Which biaxial strain in the (001) plane gives Mo2N (I4_1/amd) a mean nearest-neighbour distance of 2.043 Å, within 0.002 Å? Calculations with PBEsol in Quantum ESPRESSO 7.5 will tell us. Our options for the calculation are 0, +1.2, +2.4 and +3.6 %. Any answer has to be one of these.

First we try 0 %, which gives 2.075 Å. Look at where we started: an end of the range, and the value was already too high. Only one direction is left, so we go to +2.4 %, which gives 2.053 Å. A straight line through the last two runs hits the target at about +3.5 %. The nearest available setting is +3.6 %, and there we get 2.044 Å. So we are within the tolerance of the target and can stop here.